We wish to determine the biaxial strain in the (001) plane that brings the density of Al2CoAg (P4/mmm) to 6.803 g/cm³, to within 0.005 g/cm³. The calculations are made in GPAW with PBEsol. It should be kept in mind that runs are possible at -3.6, -2.4, -1.2 and 0 % and at no other settings.

At 0 %, the calculated value is 6.699 g/cm³. Our result is too low, and we use what is known to decide the next step. As stretching a crystal usually lowers its density, the appropriate setting is -2.4 %. With it we obtain 6.760 g/cm³. Assuming a straight line through the two most recent points, we expect the target at about -4.1 %. The run at -3.6 %, the nearest available setting, gives 6.803 g/cm³. The value agrees with the target of 6.803 g/cm³ within the tolerance, which concludes the search after three runs.